The goal is a mean nearest-neighbour distance of 2.37 Å for ZnSe (zinc blende), give or take 0.01 Å. The question is what share of Se replaced by S gets there. We use Stillinger-Weber calculations in LAMMPS to find out. Runs were possible at a fixed set of settings only. These were 0, 33.3, 66.7 and 100 %.

At 100 %, the calculation gives 2.34 Å. The first run sat at one end of the range of settings, and its value was too low. That leaves only settings on one side. The next run uses 66.7 %. It gives 2.37 Å. The target is reached, and the search ends after two runs.